### Selecting a crystal from crystals of space group R-3 that contain oxygen by its band gap

Among 12 crystals of space group R-3 that contain oxygen, I look for one whose band gap is 1.62 eV within 0.20 eV. Each candidate gets its own r2SCAN calculation in GPAW. The crystal structures used here had been relaxed beforehand with PBE. The candidates and their known mean atomic mass are as follows.

\begin{tabular}{lr}
\hline
candidate & mean atomic mass (u) \\
\hline
Ba2TaBiO6 & 76 \\
Na2MgC2O6 & 17 \\
Li2MgC2O6 & 14 \\
CdSnO3 & 56 \\
CaPtB2O6 & 35 \\
Li2TaNbO6 & 38 \\
ScAlGa2O6 & 31 \\
Al3GaO6 & 25 \\
ZnSnO3 & 46 \\
MgHfO3 & 50 \\
Li2NbBiO6 & 41 \\
Cu2IrOsO6 & 61 \\
\hline
\end{tabular}

In earlier results for crystals of space group R-3 that contain oxygen, the band gap mostly went down when the mean atomic mass went up. This guides the search.

The first candidate is Al3GaO6, with a band gap of 5.39 eV. That is too high, so I take a crystal with a higher mean atomic mass next: CdSnO3, whose mean atomic mass is 56 u. It gives 1.53 eV. This crystal meets the target, and I end the search.